Finding the biaxial strain in the (100) plane that gives Ba3Ti2SnO9 (P4/mmm) a chosen minimum direct gap

For Ba3Ti2SnO9 (P4/mmm), the minimum direct gap should reach 1.79 eV, within 0.02 eV. The biaxial strain in the (100) plane needed is found with PBE+U in SIESTA. The structures were relaxed beforehand with PBE. The choice is limited to 0, +0.8, +1.6 and +2.4 %, since runs are possible only there.

The first run, at +0.8 %, gives 2.03 eV.

The result lies above the target, and one run cannot tell which way to move. Trying +1.6 % gives 1.90 eV.

The last two runs, joined by a straight line, point to about +2.28 %. At +2.4 %, the nearest available setting, the value is 1.78 eV.

This is within the tolerance, so the search ends after three runs.